Calculations with optB88-vdW in SIESTA were used to locate the pressure at which the band gap of ScInO3 (R32) came to 2.97 eV, within 0.01 eV. The crystal structures had been relaxed with PBEsol before these calculations. Only the settings 0, 2, 4, 6 and 8 GPa were available for the calculations.

The first run, at 4 GPa, gave 3.07 eV.

The first value was too high. To find the direction of change, a run at 6 GPa was added, yielding 3.11 eV.

A straight line through the last two runs reached the target at about −1.0 GPa. The nearest available setting, 0 GPa, gave 2.97 eV.

With this value within the tolerance, the search ended.